### Crystals that contain sulfur screened for a given maximum zone-centre phonon frequency without LO shift

Which of 15 crystals that contain sulfur has a maximum zone-centre phonon frequency without LO shift of 283 cm⁻¹, within 10 cm⁻¹? Candidates were calculated one at a time with SevenNet-l3i5+D3(BJ) in SevenNet. The table below lists the known mean atomic mass of each candidate.

| candidate | mean atomic mass (u) |
|---|---|
| TiS3 (P2_1/m) | 36.01 |
| GaIn2Se2S (Cm) | 81.56 |
| Mg4Al6SO12 (I-43m) | 21.01 |
| In8Te3Se3S2 (Pm) | 100.15 |
| In2Cu2Se3S (C2) | 78.21 |
| Mo4TeSe6S (Pm) | 84.77 |
| Ga3In3Se4S2 (Cm) | 77.80 |
| Sn4SeS7 (P3m1) | 64.85 |
| MoS2 (P6_3/mmc) | 53.36 |
| ZrHfSeS5 (Pm) | 63.62 |
| CeZrS2O2 (R3m) | 54.58 |
| Zr2Se3S (Cm) | 75.24 |
| Al4Te2SeS (P3m1) | 59.27 |
| S3Cl2 (P2_1/c) | 33.42 |
| Bi2Sb2Te5S (Cm) | 133.15 |

For crystals that contain sulfur, a higher mean atomic mass had mostly gone with a lower maximum zone-centre phonon frequency without LO shift in earlier results, and this was used to decide which candidate to try.

The calculation for In2Cu2Se3S, taken first, gave 297 cm⁻¹. The value was above the target. A higher mean atomic mass was needed, and GaIn2Se2S, at 81.56 u, gave 282 cm⁻¹. This one fell within the tolerance and was taken as the result of the search for 283 cm⁻¹.